At which biaxial strain in the (0001) plane does the band gap of Ga3AlN4 (R-3m) come to 1.025 eV, within 0.010 eV? We answer this with calculations using rVV10 in VASP. Before these calculations, we relax the crystal structures with PBE. Runs are possible only at -0.75, 0, +0.75 and +1.5 %, and the search therefore stays within this set.

We start at 0 % and obtain 0.977 eV. This is too low, and one run does not show which way to go, so we make a second run at +1.5 %. It gives 0.758 eV. The value moves away from the target, so we reverse direction and run at -0.75 %. We obtain 1.025 eV. The result meets the target of 1.025 eV within the tolerance, so the search stops here.

The table that follows gives the complete list of runs, ordered as we perform them.

| strain (%) | band gap (eV) |
|---|---|
| 0 | 0.977 |
| 1.5 | 0.758 |
| -0.75 | 1.025 |